### Searching point defects in crystals that contain molybdenum for a chosen change in volume per atom

This example searches 13 point defects in crystals that contain molybdenum for a change in volume per atom of -1.88 %, within 0.10 %. Using VASP with PBE+D3(BJ), we calculate the candidates one by one. Earlier calculations already give the distance to the site's neighbours of each candidate, as listed in the table below.

| candidate | crystal structure | defect | mean distance to neighbours (Å) |
|---|---|---|---|
| WMoTe2S2 | P3m1 | 12.5% Sb | 2.694 |
| NbW2MoSe8 | P3m1 | P-doped, cell of 36 atoms | 2.420 |
| TaMoSe2S2 | P3m1 | Al-doped, cell of 24 atoms | 2.506 |
| WMo3S8 | Pmm2 | Fe-doped, cell of 24 atoms | 2.324 |
| Mo4Te3Se2S3 | P3m1 | Re-doped, cell of 36 atoms | 2.609 |
| VMoS4 | P-3m1 | 4.17% P | 2.358 |
| CdMoTeO6 | P-42_1m | Cu-doped, cell of 36 atoms | 2.013 |
| TiMoSe4 | P-6m2 | Bi-doped, cell of 24 atoms | 2.786 |
| WMoTeS3 | P3m1 | Br-doped, +3% biaxial strain in the (0001) plane, cell of 24 atoms | 2.652 |
| Mo4TeSeS6 | Pm | Bi-doped, cell of 24 atoms | 2.866 |
| ReMoS4 | C2/m | Se-doped, cell of 24 atoms | 2.536 |
| Mo2TeSeS2 | P3m1 | Nb-doped, −3% biaxial strain in the (0001) plane, cell of 24 atoms | 2.400 |
| MoSnSe2S2 | P3m1 | Sb-doped, cell of 24 atoms | 2.770 |

The choice is guided by earlier results for point defects in crystals that contain molybdenum. In these, a larger distance to the site's neighbours mostly comes with a larger change in volume per atom.

We begin with Al-doped TaMoSe2S2. Its change in volume per atom comes out as 1.59 %.

This is too high, so a crystal with a smaller distance to the site's neighbours comes next: Cu-doped CdMoTeO6, with 2.013 Å. It gives -1.85 %.

Since the result lies within the tolerance of the target, this is the crystal we were searching for.